# Finding the strain along [001] under uniaxial stress that gives ZrHf3O8 (I-42m) a chosen transverse strain

For ZrHf3O8 (I-42m), I searched for the strain along [001] under uniaxial stress that gives a transverse strain of −0.14 % within 0.02 %, using calculations with MACE-MPA-0 in MACE. Only -2, -1, +1 and +2 % could be used as settings in my runs.

At +1 %, where I began, the value came out as −0.09 %.
Because a crystal that is stretched in one direction usually shrinks across it, and my value was too high, I tried +2 % next and obtained −0.17 %.
I found no setting that works. The neighbouring settings +1 % and +2 % give results on either side of −0.14 %, yet both are outside the tolerance. Of the two, +2 % comes closest with −0.17 %, and a linear estimate puts the target at about +1.6 %.